From 9 crystals that contain sulfur, a crystal with a density of 4.7 g/cm³, within 0.1 g/cm³, was sought. Each candidate was calculated individually with PBE in VASP 6.6.1. The following table gives the mean atomic mass of each candidate, which was available beforehand.

```
candidate	structure	mean atomic mass (u)
ZnCd5Se5S	Pm	88
Sn6Te3Se2S	C2	107
NiS	zinc blende	45
SiH2S	P4/mmm	16
Mg2ZnS3	P-3m1	35
Na2Bi2SeS3	Imm2	80
Cd2Hg2TeSe2S	Cmm2	118
Pb5SeS4	C2/m	124
ZnCo4CuS8	F-43m	44
```

For crystals that contain sulfur, previous results indicated that a higher mean atomic mass was mostly accompanied by a higher density. This trend was used to choose the next candidate.

The search began with SiH2S, which gave 2.1 g/cm³. As the last result was too low, the search moved to a higher mean atomic mass and took Na2Bi2SeS3 (80 u), giving 5.4 g/cm³. The next candidate, NiS, was chosen for its lower mean atomic mass of 45 u, because the previous value was too high. It gave 4.7 g/cm³. This matched the target of 4.7 g/cm³ within the tolerance, so this crystal was the one being looked for.